## Tuning the density of CdSn5O6 (Cm) by strain along [100] under uniaxial stress

At which strain along [100] under uniaxial stress does the density of CdSn5O6 (Cm) reach 6.325 g/cm³, within 0.007 g/cm³? Calculations with PBE+D3(BJ) in VASP answer this. The settings available for runs are -1.5, -0.75, 0, +0.75 and +1.5 %, and no others.

First run: at -0.75 %, the value is 6.427 g/cm³. So far the result is too high. Since stretching a crystal usually lowers its density, the next run uses +0.75 %. The result is 6.359 g/cm³.

Drawing a straight line through the last two results gives about +1.50 %. The nearest setting we can use is +1.5 %. There the value is 6.327 g/cm³. This result meets the target. The search stops after three runs.

The runs appear below in the order in which they were carried out.

| strain (%) | density (g/cm³) |
|---|---|
| -0.75 | 6.427 |
| 0.75 | 6.359 |
| 1.5 | 6.327 |